**Which thickness of a film with (010) faces gives TiSiGe (Imm2) the wanted mean nearest-neighbour distance?**

The question here is at which thickness of a film with (010) faces the mean nearest-neighbour distance of TiSiGe (Imm2) reaches 2.652 Å, within 0.001 Å. Calculations with PBE in Quantum ESPRESSO 7.5 answer it. Since the calculations can only be done at 3.5, 5.2, 7 and 8.7 Å, the question really comes down to which of these settings gets closest.

The first run, at 7 Å, gives 2.655 Å.

That is too high, and one run alone does not tell which way to go, so the second run is at 8.7 Å. It gives 2.663 Å.

Moving this way made things worse. Going back to the other side, at 5.2 Å, gives 2.652 Å.

That is within the tolerance, so the search stops here.